# Point defects in crystals that contain nitrogen: locating a crystal with a chosen change in volume per atom

The goal is a change in volume per atom of 0.59 %, within 0.10 %. We test 10 point defects in crystals that contain nitrogen one by one, using PET-OMAD-S in UPET. The table lists the distance to the site's neighbours of each candidate, taken from earlier calculations.

```
candidate  crystal structure                      defect  mean distance to neighbours (Å)
WMoN2                 Pmn2_1                     12.5% O                             2.30
ZrHfCN                   R3m   P-doped, cell of 28 atoms                             2.45
Zr3Hf2N5                R-3m   C-doped, cell of 30 atoms                             2.25
Ca2InN                  Cmcm                       25% C                             2.49
AlGa5N6                   R3  Ge-doped, cell of 24 atoms                             1.89
Zr6CN5                  C2/m                      20% As                             2.56
Sc2AlN3                 Immm  Ca-doped, cell of 30 atoms                             2.31
H4NF                  P6_3mc                     12.5% O                             1.16
ZrHf2N2                 R-3m                      25% Ti                             2.21
Hf3MoN4               Pmn2_1                    8.33% Nb                             2.22
```

For point defects in crystals that contain nitrogen, distance to the site's neighbours and change in volume per atom mostly rise together in earlier results. A larger distance to the site's neighbours therefore suggests a larger change in volume per atom.

1. First, Ca2InN with 25% C: the change in volume per atom is 1.89 %.
2. Since the value is too high, we try WMoN2 with 12.5% O. Its distance to the site's neighbours of 2.30 Å is smaller. The result is 1.88 %.
3. Too high, so a crystal with a smaller distance to the site's neighbours is tried: ZrHf2N2 with 25% Ti, at 2.21 Å, which gives -1.81 %.
4. Linear estimate: a distance to the site's neighbours of about 2.27 Å. Nearest remaining candidate: C-doped Zr3Hf2N5, at 2.25 Å. Result: 0.53 %.

This is the crystal sought. In total, four runs were made.